**Finding a target effective electron mass among crystals that contain magnesium**

Which of 14 crystals that contain magnesium has an effective electron mass of 2.11 mₑ, within 0.02 mₑ? We calculate the effective electron mass with PBE in GPAW 26.7.0, one candidate at a time. Before these calculations, the crystal structures were relaxed with PBEsol.

Earlier calculations provide the following values of the band gap for the candidates.

```
candidate      structure  band gap (eV)
Mg6TeSeS4             P3            2.8
MgAl4CdO8          F-43m            3.6
Mg2ZnHgS4             Cm            1.6
Mg3ZnCd2Se3S3       P31m            1.6
MgCdGeSnO6            R3            2.0
MgCd3Se2S2          Cmm2            1.3
MgPbSe2             R-3m            0.7
MgZnSeS             P3m1            2.0
K2MgH2F2          I4/mmm            4.8
MgZn2Se3            P3m1            1.5
MgZnHg2Te4          Pmm2            0.4
CaMgC2O6             R-3            5.1
MgZnHgTe3         C222_1            0.9
Mg4Te3Se            P3m1            2.1
```

Earlier results for crystals that contain magnesium guide the search. In these crystals, the effective electron mass is mostly larger when the band gap is larger.

We begin with MgCdGeSnO6 and obtain 0.23 mₑ. This is too low, so the next candidate has a larger band gap: K2MgH2F2, with 4.8 eV. It gives 0.70 mₑ. The result lies below the target. We therefore turn to CaMgC2O6, whose band gap of 5.1 eV is larger, and obtain 2.12 mₑ. This crystal is therefore the one the search looks for.